# Selecting from crystals of space group P6_3mc by formation energy

To find a formation energy of 0.350 eV/atom within 0.030 eV/atom among 9 crystals of space group P6_3mc, candidates are calculated one at a time with r2SCAN+rVV10 in VASP. Earlier calculations give the following values of volume per atom for the candidates.

\begin{tabular}{lr}
\hline
candidate & volume per atom (Å³) \\
\hline
SnTe2 & 31.850 \\
VBC2 & 8.980 \\
SnSeS & 24.777 \\
GeSeS & 21.366 \\
SrSnS3 & 25.363 \\
ReTeS & 20.857 \\
GeC & 12.026 \\
SiC & 10.294 \\
SnC & 16.062 \\
\hline
\end{tabular}

Since earlier results for crystals of space group P6_3mc show that a larger volume per atom mostly goes with a lower formation energy, the choice follows this trend.

First, ReTeS is calculated, giving -0.078 eV/atom. A smaller volume per atom should raise the result, so GeC (12.026 Å³) is calculated next, giving 0.324 eV/atom. This is the crystal sought, and the search ends.